Which of 12 crystals of two elements has a band gap of 5.30 eV, within 0.30 eV? The band gap is calculated with PBE0 in VASP, one candidate at a time.

We already know the mean atomic mass of all candidates:

| candidate | mean atomic mass (u) |
|---|---|
| CaSe (rock salt) | 59.5 |
| KI (NiAs type) | 83.0 |
| KBr (rock salt) | 59.5 |
| NaF (rock salt) | 21.0 |
| MgS (wurtzite) | 28.2 |
| CuAu (P4/mmm) | 130.3 |
| CdS (zinc blende) | 72.2 |
| BaTe (rock salt) | 132.5 |
| GaN (wurtzite) | 41.9 |
| NaCl (I4/mmm) | 29.2 |
| ZnS (zinc blende) | 48.7 |
| InAs (zinc blende) | 94.9 |

For crystals of two elements, earlier results suggest that the band gap tends to be smaller when the mean atomic mass is higher. We let this guide the search.

A calculation for NaF comes first and yields 9.20 eV.

Since the value is too high, we look for a higher mean atomic mass. KI, at 83.0 u, gives 5.54 eV.

The result fits the target of 5.30 eV, so this is the crystal we wanted. In all, the search took two runs.